We looked for a crystal among 9 crystals of space group R-3m that contain fluorine whose Young's modulus is 60.92 GPa, with a tolerance of 2.00 GPa. Each candidate was calculated in turn with PBE in GPAW 26.7.0.

Earlier calculations give us the mean nearest-neighbour distance of each candidate, listed in the following table.

```
candidate,mean nearest-neighbour distance (Å)
BaPbF4,2.613
NaYF4,2.271
Cs2HF,3.109
CaPbF4,2.426
CsNaF2,2.631
NaInF4,2.203
BaSrF4,2.573
CsRbF2,2.938
SrPbF4,2.548
```

To pick candidates, we used a trend from earlier results for crystals of space group R-3m that contain fluorine. There, a larger mean nearest-neighbour distance mostly comes with a lower Young's modulus. First we calculated BaSrF4: 67.98 GPa. This is too high, so next we tried a crystal with a larger mean nearest-neighbour distance: BaPbF4, whose mean nearest-neighbour distance is 2.613 Å. It gives 59.91 GPa. Since this is within the tolerance of the target, we can stop here.